**Finding the biaxial strain in the (100) plane that gives Al4SbAs3 (Pmm2) a desired density**

Suppose we need the density of Al4SbAs3 (Pmm2) to be 3.84 g/cm³, within 0.01 g/cm³. Calculations with PBE in GPAW 26.7.0 tell us which biaxial strain in the (100) plane achieves this. Calculations are available only at the following settings: -2.4, -1.6, -0.8 and 0 %.

The search opens with a run at -2.4 %, which gives 3.89 g/cm³. The value so far is too high. Since stretching a crystal usually lowers its density, the next setting to try is -0.8 %, which gives 3.80 g/cm³. Following a straight line through the previous two results leads to about -1.51 %, so the next run is at -1.6 %. It gives 3.84 g/cm³. The result lies within the tolerance of the target value, so no further runs are needed.